Our candidates are 9 films with (11-20) faces. The goal is an ionisation energy of 6.29 eV, within 0.08 eV. Each calculation uses PBE in Quantum ESPRESSO and covers one crystal.

From earlier calculations, each candidate has a known band gap. The table collects them.

| candidate | crystal structure | film | band gap (eV) |
|---|---|---|---|
| BaMnO3(11-20) | P6_3/mmc | 5.8 Å | 0.428 |
| Al2Ga3As4P(11-20) | R3m | 6.0 Å | 0.387 |
| Mg5Se2S3(11-20) | R3m | 8.2 Å | 3.006 |
| GaCuO2(11-20) | P6_3/mmc | 4.5 Å | 0.580 |
| BeTe(11-20) | wurtzite | 12.0 Å | 2.260 |
| LiHF2(11-20) | R-3m | 7.6 Å | 7.332 |
| Al3Ga2SbAs4(11-20) | R3m | 6.2 Å | 0.269 |
| Y2Te2O(11-20) | P-6m2 | 6.0 Å | 0.719 |
| SnPbSeS(11-20) | R3m | 4.3 Å | 1.405 |

We can lean on earlier results for films with (11-20) faces. In those, crystals with a larger band gap mostly had a higher ionisation energy. The choice follows this trend. We begin with Y2Te2O(11-20) and get 4.29 eV. The result is too low. We move to a larger band gap and take Mg5Se2S3(11-20) (3.006 eV). It gives 6.30 eV. The search is over after two runs: this crystal is the one we were looking for.